# Searching crystals that contain tin for a target effective electron mass

Among 12 crystals that contain tin, the one with an effective electron mass of 0.521 mₑ, within 0.020 mₑ, is sought. The effective electron mass is calculated for one candidate at a time, with r2SCAN in VASP.

The band gap of each candidate is known from earlier calculations. The values are listed below.

| candidate | band gap (eV) |
|---|---|
| Si4SnC5 (Cm) | 1.3 |
| ZrSnPb2O6 (Cm) | 3.1 |
| CdSnO3 (Pnma) | 1.6 |
| SrSnO3 (Imma) | 2.5 |
| MgIn2SnAs4 (Aem2) | 0.3 |
| ZnSnO3 (R-3) | 2.2 |
| Sn4Se5S3 (P1) | 1.9 |
| SnSO3 (P2_1/m) | 3.3 |
| Zn2GeSnO6 (C2/m) | 2.1 |
| HfSi2SnO8 (Imm2) | 3.7 |
| SnSiO4 (P6_3mc) | 3.8 |
| K2SnI6 (P2_1/c) | 1.2 |

Earlier results for crystals that contain tin show that those with a larger band gap mostly have a larger effective electron mass. This is used to guide the choice.

The search begins with ZrSnPb2O6. It gives 0.350 mₑ. This is too low. So a crystal with a larger band gap is taken next: SnSiO4, with 3.8 eV. It gives 0.508 mₑ. This is the crystal that was looked for, and the search ends.